**Search for a target longitudinal speed of sound among crystals that contain cobalt**

Which of 8 crystals that contain cobalt has a longitudinal speed of sound of 6.33 km/s, to within 0.06 km/s? The longitudinal speed of sound is obtained candidate by candidate from PBEsol calculations in the unnamed code.

The table below lists the mean nearest-neighbour distance of each candidate, taken from earlier calculations.

\begin{tabular}{lr}
\hline
candidate & mean nearest-neighbour distance (Å) \\
\hline
TaAlCoCu (P4mm) & 2.503 \\
MnCo2Ge (Heusler) & 2.448 \\
AlFeCo2 (Heusler) & 2.436 \\
CoMoSi4 (P4/mmm) & 2.387 \\
Ga2CoNi (P4mm) & 2.471 \\
Nb3Co2Cu (P4/mmm) & 2.645 \\
CoSnPb (Ima2) & 2.728 \\
LiCoIrSi (R-3m) & 2.361 \\
\hline
\end{tabular}

Among crystals that contain cobalt, a larger mean nearest-neighbour distance has in earlier results mostly gone together with a lower longitudinal speed of sound, and the selection follows this relation. Calculated first, AlFeCo2 has a longitudinal speed of sound of 6.89 km/s. The value lies above the target. The search therefore moves to TaAlCoCu, with a larger mean nearest-neighbour distance of 2.503 Å, and obtains 5.37 km/s. A linear estimate from the last two results puts the target near a mean nearest-neighbour distance of 2.461 Å. The nearest remaining candidate is Ga2CoNi, at 2.471 Å, which yields 5.37 km/s. Since the result is too low, MnCo2Ge is chosen next for its smaller mean nearest-neighbour distance (2.448 Å). Its calculation yields 6.36 km/s. With its result inside the tolerance, this crystal is the one sought, and no further candidates are examined.